I searched for the biaxial strain in the (010) plane at which the mean nearest-neighbour distance of BaCaPb4 (Pnma) comes to 3.3234 Å, with a tolerance of 0.0020 Å, running PET-OMat-S in UPET. My runs are limited to 0, +1.5, +3 and +4.5 %, with nothing in between.

My first run was at 0 %, which gives 3.2977 Å.

At this point the value is too low. Since stretching a crystal usually moves its atoms apart, I moved to +1.5 %, which gave 3.3161 Å.

That moves toward the target but falls short, so I pushed on to +4.5 %. The result is 3.3332 Å.

The straight line through the last two results hits the target around +2.8 %. The closest setting is +3 %, and that gives 3.3246 Å.

That is within the tolerance, so I stopped there.

The table below lists all of these runs in the order I ran them.

```
strain (%)  mean nearest-neighbour distance (Å)
0                                        3.2977
1.5                                      3.3161
4.5                                      3.3332
3                                        3.3246
```